**Selecting a crystal by minimum direct gap from crystals that contain aluminium**

Among 14 crystals that contain aluminium, one with a minimum direct gap of 2.64 eV, within 0.10 eV, was sought by calculating candidates in sequence with the unnamed plane-wave code and r2SCAN. The table below lists the formation energy of each candidate, taken from earlier calculations.

| candidate | structure | formation energy (eV/atom) |
|---|---|---|
| AlGa2In3N6 | P31m | −0.442 |
| Sr3Al2O6 | I4/mmm | −3.173 |
| Al2B3P2N3 | Cm | −0.645 |
| ScAlO3 | cubic perovskite | −3.153 |
| AlAgSe2 | I-42d | −0.742 |
| AlIn2B3N6 | P31m | −0.300 |
| Al5AsP3N | R3m | −0.657 |
| AlGa4Sb5 | I-4m2 | −0.237 |
| ZnAlSbTe | R3m | −0.409 |
| Al2AsP | Cm | −0.687 |
| YAlN2 | P-6m2 | −1.225 |
| Al3InO6 | R3 | −2.883 |
| Al3Ga2InSb6 | P3m1 | −0.229 |
| AlIn5As6 | Cm | −0.421 |

Earlier results for crystals that contain aluminium show that those with a higher formation energy mostly have a smaller minimum direct gap, and I used this to guide the choice. I began with Al2AsP, which gave 2.09 eV. As the result was below the target, the next candidate needed a lower formation energy. YAlN2, with −1.225 eV/atom, gave 0.84 eV. YAlN2 did not follow the expected trend, and its result lies further from the target. Factors other than the formation energy evidently play a part. With the result too low, a lower formation energy was called for, and ScAlO3 (−3.153 eV/atom) came next, giving 2.67 eV. With this result inside the tolerance, this crystal is the one sought, found after three runs.